# Finding the biaxial strain in the (001) plane at which Co7Ni (Pmm2) reaches a set strain normal to the plane

I search for the biaxial strain in the (001) plane that gives Co7Ni (Pmm2) a strain normal to the plane of 0.77 % (tolerance 0.10 %), calculating with r2SCAN in VASP. Runs are possible at -1.5, -0.75, +0.75 and +1.5 % only, so I have to work with those points.

The first setting I try is -1.5 %. Result: 1.40 %. A crystal that is stretched in a plane usually gets thinner across it. With the current value too high, that points me to -0.75 %, and the run there gives 0.71 %. This is close enough to 0.77 %, and the search ends.